# Which of the crystals that contain phosphorus has the wanted estimated Vickers hardness

I search 10 crystals that contain phosphorus for an estimated Vickers hardness of 4.1 GPa, allowing 0.1 GPa. One candidate at a time, I compute the estimated Vickers hardness with MACE-MPA-0 in MACE.

The table below shows the formation energy for every candidate, taken from earlier calculations.

```
candidate	structure	formation energy (eV/atom)
AlIn2P3	P3m1	-0.3362
Ga2In4As3P3	P1	-0.2773
Al3GaIn2P6	P31m	-0.4394
Al2PN	R3m	-0.7809
GaIn4As4P	I-4m2	-0.2541
AlGa4InP6	R3	-0.4144
In5As4P	I-4m2	-0.2428
AlGaSbP	Pmm2	-0.2889
Ga2PN	Pmn2_1	-0.2289
Al5As4P	R3m	-0.5082
```

Among crystals that contain phosphorus, a higher formation energy has mostly gone with a lower estimated Vickers hardness in earlier results, and this guides my choice.

First I calculate AlGaSbP: 5.0 GPa. The result is above the target. Next I try In5As4P, whose formation energy is higher (−0.2428 eV/atom), and obtain 3.3 GPa. The straight line through the last two results crosses the target at a formation energy of about −0.2645 eV/atom. I therefore calculate GaIn4As4P (−0.2541 eV/atom), which gives 3.6 GPa. To bring the value up I need a lower formation energy, so I calculate Ga2In4As3P3 (−0.2773 eV/atom) and find 4.2 GPa. With this I have found the crystal for the target of 4.1 GPa after four runs.